We're looking among 12 crystals of space group Cm for one with a longitudinal speed of sound of 3.6 km/s, give or take 0.1 km/s. Each candidate is calculated with PBEsol in the unnamed code, one after the other.

Here's the mean atomic mass of each candidate, known before we start.

```
candidate     mean atomic mass (u)
W2PN3                         73.4
Si6GeSn                       45.0
Si9GeSn2                      46.9
ZnCdHg4S6                     97.7
Zr4SiGe7                      75.1
CdCu2SiTe3Se                  91.2
Cd2SeS                        84.0
AlGaIn2As3P                   72.8
NbAl2SbO8                     33.1
Y2ScBN4                       36.2
AlGaIn2As4                    78.3
CdCu2SnSeS3                   66.7
```

The choice is guided by earlier results for crystals of space group Cm, in which a higher mean atomic mass mostly came with a lower longitudinal speed of sound. So we try Zr4SiGe7 first, and the longitudinal speed of sound is 5.7 km/s. Too high. We go to a higher mean atomic mass and take ZnCdHg4S6, whose mean atomic mass is 97.7 u. That gives 3.6 km/s. This result falls within the tolerance, which makes this crystal the one being looked for.